The task is to pick out, from 16 crystals that contain aluminium, a crystal whose minimum optical phonon frequency is 41.3 cm⁻¹ within 7.0 cm⁻¹. Candidates are run one after another with PET-OMat-S in UPET 0.3.1.

From previous calculations, the bulk modulus of each candidate is as follows.

```
candidate   structure  bulk modulus (GPa)
Ti3Al2W3C4      P-3m1                 200
Al2Ga2SbN3       P3m1                  98
Al3Sb2As         Imm2                  54
AlGa7Sb8        P-4m2                  46
Ti6AlNi          Pm-3                 113
AlIn2P2N         P3m1                  77
AlGaIn2Sb4       P3m1                  40
Al5RhMo2       P4/mmm                 154
Al4Ni3Ag         Cmmm                 141
TiAlC2           R-3m                 209
Al2CO           P-4m2                 150
NbCr2AlS6          R3                  73
AlCoPt2           R3m                 186
LiZr4AlC2       P-6m2                  66
Al4CoNi          R-3m                 111
AlWMo            I4mm                 191
```

In earlier results for crystals that contain aluminium, a higher minimum optical phonon frequency was mostly found together with a higher bulk modulus. This steers the choice.

1. First candidate: Al4Ni3Ag, minimum optical phonon frequency 97.9 cm⁻¹.
2. Result above target. Next candidate Al2Ga2SbN3, whose bulk modulus of 98 GPa is lower. It gives 42.6 cm⁻¹.

This is the crystal sought (target 41.3 cm⁻¹). Search stopped after two runs.